**Selecting from crystals of space group P3m1 by minimum direct gap**

Which of 9 crystals of space group P3m1 has a minimum direct gap of 1.199 eV, within 0.100 eV? We calculate the minimum direct gap candidate by candidate with HSE06@PBE in GPAW 26.7.0. We first relax all structures with r2SCAN and then run the calculations on them.

The following table gives the known mean atomic mass of each candidate:

| candidate | mean atomic mass (u) |
|---|---|
| Zn4CdS5 | 53.4 |
| NaAgCl2 | 50.4 |
| Si7SnC8 | 25.7 |
| Zn2Hg2SeS3 | 88.4 |
| Al3SbAsP | 51.4 |
| InAlSb2 | 96.3 |
| MgZnCd4S6 | 61.0 |
| Cd7HgSe8 | 101.2 |
| GaB2PN2 | 25.1 |

Among crystals of space group P3m1, a higher mean atomic mass has mostly gone together with a smaller minimum direct gap in earlier results, and the search makes use of this.

The search opens with Cd7HgSe8. Its minimum direct gap is 0.977 eV. To raise the result, we pick InAlSb2, whose mean atomic mass is lower at 96.3 u. The calculation gives 0.989 eV. Too low. Next comes Zn2Hg2SeS3, with a lower mean atomic mass of 88.4 u. We obtain 1.166 eV. That is within the tolerance, so the search has found its crystal.